Finding the biaxial strain in the (110) plane that gives BaTe (rock salt) a set in-plane stress

At which biaxial strain in the (110) plane does BaTe (rock salt) reach an in-plane stress of −0.550 GPa, within 0.100 GPa? PET-OMat-S+D3(BJ) calculations in UPET 0.3.1 answer this. The available settings are -2, -1, +1 and +2 %, and no others.

First, at +1 %, the result is 0.546 GPa. The value is too high. Since more stretching needs more tensile stress, the next setting is −2 %, which gives −1.251 GPa. The last two runs, joined by a straight line, point to about −0.8 %. At −1 %, the closest available, the result is −0.602 GPa. This lies within the tolerance. Done after three runs.